Here we have 12 films that contain nitrogen, and we look for one with an electron affinity of 4.5 eV, within 0.1 eV. The electron affinity is calculated for one candidate at a time with PBEsol+D3(BJ) in GPAW. Keep in mind that the structures were first relaxed with PBEsol, and only then were the values calculated with another method.

Each candidate's band gap is known from earlier calculations, as shown in this table:

| candidate | crystal structure | film | band gap (eV) |
|---|---|---|---|
| In2PN(11-20) | P3m1 | 5.7 Å | 0.6 |
| NaLiH4N2(010) | Fdd2 | 6.3 Å | 2.3 |
| ZnSiN2(11-20) | P3m1 | 6.1 Å | 1.3 |
| Ga4Sb2AsN(11-20) | – | 8 Å, N at the surface | 0.3 |
| Ga2AsN(11-20) | P3m1 | 5.4 Å | 0.6 |
| In20As3P15N2(11-20) | – | 10 Å, N at the surface | 0.8 |
| GaN(10-10) | wurtzite | 5.5 Å | 2.0 |
| CaGeN2(110) | I-42d | 3.8 Å | 1.7 |
| Si3N4(0001) | P6_3/m | 7.3 Å | 1.9 |
| Al2PN(11-20) | R3m | 6.9 Å | 1.3 |
| LiMgN(101) | P4_2/mmc | 11.5 Å | 1.3 |
| Ga2PN(11-20) | P3m1 | 7.0 Å | 1.1 |

For films that contain nitrogen, a larger band gap mostly goes with a smaller electron affinity, as earlier results show. That helps us decide which candidate to try.

We begin with In20As3P15N2(11-20), and the result is 4.2 eV. We are below the target, which points to a smaller band gap. The next candidate is In2PN(11-20), with a band gap of 0.6 eV, and it gives 4.6 eV. So this is the crystal we were looking for, and the search stops here after two runs.